### Looking through films with (001) faces that contain nitrogen for a crystal of the right ionisation energy

The task is to pick, from 9 films with (001) faces that contain nitrogen, a crystal whose ionisation energy is 2.184 eV, within 0.100 eV. The ionisation energy is computed with PBE in the unnamed plane-wave code, one candidate after another. The mean nearest-neighbour distance values below come from earlier calculations, one for each candidate.

| candidate | crystal structure | film | mean nearest-neighbour distance (Å) |
|---|---|---|---|
| ScN(001) | – | 9 Å, Sc at the surface | 2.192 |
| Sc3Al2N5(001) | – | 11 Å, Al at the surface | 2.108 |
| YSc2N3(001) | Cmcm | 4.7 Å | 2.140 |
| SiGeN2O(001) | P2_1 | 9.7 Å | 1.709 |
| ScAlN2(001) | – | 9 Å, Al at the surface | 2.067 |
| Y2Sc3N5(001) | – | 11 Å, Y at the surface | 2.252 |
| ScInN2(001) | – | 9 Å, In at the surface | 2.247 |
| YScN2(001) | – | 9 Å, Y at the surface | 2.251 |
| Sc3In2N5(001) | – | 11 Å, In at the surface | 2.248 |

In films with (001) faces that contain nitrogen, the mean nearest-neighbour distance and ionisation energy have tended to move in opposite directions in earlier results: a larger mean nearest-neighbour distance mostly means a lower ionisation energy. That guides the search.

First up is YSc2N3(001), and its ionisation energy is 3.120 eV.

That is too high, so the next candidate should have a larger mean nearest-neighbour distance: Y2Sc3N5(001), with 2.252 Å. It gives 2.265 eV.

This crystal matches the target within tolerance, which ends the search.